## GaInP2 (P-4m2): finding the right biaxial strain in the (001) plane for a target minimum direct gap

So for GaInP2 (P-4m2), we're looking for the biaxial strain in the (001) plane where the minimum direct gap comes out at 1.785 eV, within 0.010 eV. The runs are HSE06@PBE, done in GPAW. We didn't relax the structures in this step. They'd been relaxed with PBEsol before. Runs are possible at -2, -1, 0, +1 and +2 %. That's the full list.

The first run is at -2 %, and it gives 1.833 eV.
The first run used the extreme setting. Its value came out too high. That leaves one direction. We try -1 % and get 1.791 eV.
That is within the tolerance. We stop here.